The question is at which biaxial strain in the (001) plane the volume per atom of ScGaN2 (C2/m) equals 10.86 Å³, to within 0.02 Å³. It is answered by PBE calculations carried out in VASP. Runs are available only at the following settings: 0, +1, +2 and +3 %.

The initial calculation at 0 % yields 10.75 Å³. Because stretching a crystal usually gives it more volume, and the value obtained so far is too low, the search moves to +2 %. This run gives 11.00 Å³. A straight line through the two most recent results crosses the target at approximately +0.9 %. Calculated at +1 %: 10.87 Å³. This value lies within the tolerance around the target of 10.86 Å³, so the search stops here.